Task: find the thickness of a film with (111) faces at which Mg2Sn (antifluorite) has an ionisation energy of 3.7 eV ± 0.1 eV, using PBE in Quantum ESPRESSO. Calculations are limited to the settings 3.9, 7.9, 11.8 and 15.7 Å.

The run at 15.7 Å comes first and returns 3.3 eV. With the starting setting at one end of the range giving too low a value, all remaining candidates lie on one side. Running 11.8 Å gives 3.4 eV. The target is still not reached after a step in the right direction, so the next run is at 7.9 Å: 3.5 eV. The change helped but was not enough. At 3.9 Å, further along, the result is 3.7 eV. That meets the target 3.7 eV within the tolerance. Search complete after four runs.